There are 14 crystals that contain lithium to choose from. The aim is a minimum direct gap of 6.0 eV, within 0.2 eV. Candidates are calculated one after the other with r2SCAN in VASP. Before these calculations, all structures were relaxed with LDA. The table gives the mean atomic mass of each candidate. These values are known in advance.

```
candidate,structure,mean atomic mass (u)
Li2HfO3,C2/m,40
LiYS2O8,Amm2,24
LiBSe2,P3m1,44
LiBrF,I4/mmm,35
LiAlC2O6,R-3,15
LiTaO3,R-3c,47
K2Li8TaNbO10,P1,26
Li4WO4,I4/mmm,31
Li2LuCl5,I4/m,46
Li2TeO3,Cc,32
LiBiO3,R-3c,53
Li7TaO6,R3,23
LiZnSb,P6_3mc,65
Li3Hg2SbO6,C2/m,53
```

We draw on earlier results for crystals that contain lithium. In these, a higher mean atomic mass usually comes with a smaller minimum direct gap. The search is guided accordingly. The first candidate is LiZnSb. Its minimum direct gap comes out as 0.9 eV. The result lies below the target. We therefore turn to a crystal with a lower mean atomic mass: Li2TeO3, at 32 u. Its value is 3.5 eV. This is too low. The next candidate should have a lower mean atomic mass. We take Li7TaO6, with a mean atomic mass of 23 u. It gives 5.3 eV. The value is too low. A lower mean atomic mass is called for, so LiAlC2O6 comes next (15 u). The result is 6.0 eV. This is the crystal we were looking for.